## Identification among films with (10-10) faces of a crystal with a given ionisation energy

This entry records the search for a crystal, among 12 films with (10-10) faces, with an ionisation energy of 5.1 eV, within 0.1 eV. The ionisation energy is calculated with r2SCAN in GPAW 26.7.0, one candidate at a time.

The following table lists the band gap of the candidates, taken from previous calculations.

```
candidate,crystal structure,film,band gap (eV)
Sc2InN3(10-10),P-3m1,8.4 Å,0.39
HgTe(10-10),wurtzite,8.0 Å,1.01
AlAs(10-10),wurtzite,3.5 Å,2.92
ZnS(10-10),wurtzite,9.8 Å,2.83
SiC(10-10),wurtzite,"16.0 Å, H-capped",2.93
GaSb(10-10),wurtzite,7.5 Å,0.78
MgO(10-10),wurtzite,5.7 Å,3.59
CsICl2(10-10),R-3m,5.4 Å,2.37
ZnO(10-10),wurtzite,5.6 Å,1.67
CdTe(10-10),wurtzite,11.9 Å,1.65
CdPbSeS(10-10),P6_3mc,3.6 Å,1.69
HgS(10-10),wurtzite,7.2 Å,0.95
```

Previous results for films with (10-10) faces suggest that the ionisation energy is mostly higher when the band gap is larger, and the candidates are chosen accordingly.

1. Calculated first, AlAs(10-10) gives an ionisation energy of 5.9 eV.
2. With the value too high, ZnO(10-10) is chosen next for its smaller band gap of 1.67 eV. The calculation returns 5.9 eV.
3. That is too high, so the next candidate has a smaller band gap: Sc2InN3(10-10), at 0.39 eV. It gives 3.7 eV.
4. Linear estimation from the two latest results points to a band gap near 1.20 eV. The remaining candidate closest to this is HgTe(10-10) (1.01 eV), for which the result is 5.1 eV.

The result is within the tolerance, and the search ends with this crystal.